For GaAlSb2 (Pm), we search for the strain along [010] under uniaxial stress that yields a transverse strain of 0.34 %, allowing a deviation of 0.07 %. Each trial is a calculation with CHGNet 0.3.0 in the chgnet package. A run is possible at each of -1.6, -0.8, +0.8 and +1.6 %, and these are the only settings we can use.

A first calculation at +0.8 % returns -0.36 %. The result up to this point is too low. It is known that a crystal that is stretched in one direction usually shrinks across it, so the setting has to be shifted accordingly, and with -1.6 % the calculation gives 0.66 %. A straight line through the last two runs reaches the target at about -0.85 %. The nearest available setting is -0.8 %, and there the result is 0.35 %. This meets the target of 0.34 % within the tolerance, and so the search is finished.

The table below lists all of the runs described above, in the order in which they were made.

| strain (%) | transverse strain (%) |
|---|---|
| 0.8 | -0.36 |
| -1.6 | 0.66 |
| -0.8 | 0.35 |